Calculations with LDA in CP2K are used to identify which of 13 crystals that contain selenium reaches a formation energy of -0.171 eV/atom, within 0.030 eV/atom. The candidates are treated one at a time. Each candidate's mean atomic mass is known from the outset and appears in the table below.

```
candidate      structure  mean atomic mass (u)
Mg6Te5Se            P3m1                  71.9
Bi2Sb6Te6Se5S         Pm                 117.1
Cd4Te2SeS          P-42m                 102.0
Ga3InTe2Se2         P3m1                  92.1
In2TeSeS             R3m                  93.7
MgZnSe2             P3m1                  61.9
Mg2GaAgSe4         I-42m                  67.8
SnPb3Se4           Pm-3m                 132.0
Zn2HgSeS2           P3m1                  79.1
Hg4Te3Se            Pmm2                 158.0
Na6SiSe            P-6m2                  30.6
Mg3Hg5Te6Se2         R3m                 125.0
MgZnSeS              R3m                  50.2
```

For crystals that contain selenium, earlier work suggests a general tendency: where the mean atomic mass is higher, the formation energy is mostly higher as well. The search makes use of this.

The first candidate is Zn2HgSeS2, whose formation energy comes out as -0.610 eV/atom. Since the value is too low, the next candidate should have a higher mean atomic mass. SnPb3Se4, with 132.0 u, gives -0.474 eV/atom. The last result lies below the target, which points to a crystal with a higher mean atomic mass. Hg4Te3Se, at 158.0 u, produces -0.153 eV/atom. At -0.153 eV/atom, the value for Hg4Te3Se satisfies the requirement, after three runs in all.